## Finding the pressure that gives PtSnSe2S2 (Pm) a chosen lattice parameter a

To find the pressure for which the lattice parameter a of PtSnSe2S2 (Pm) is 4.95 Å (within 0.03 Å), I ran a series of PBE+D3(BJ) calculations in the unnamed code. Only 0, 2, 4 and 8 GPa can be used as settings.

At 8 GPa, the first calculation yields 4.80 Å.

I found the value to be too low. As pressure usually shortens the lattice parameters, the next setting to try was 4 GPa, and it gave 4.97 Å. This is within the tolerance of the target, so I stopped the search here.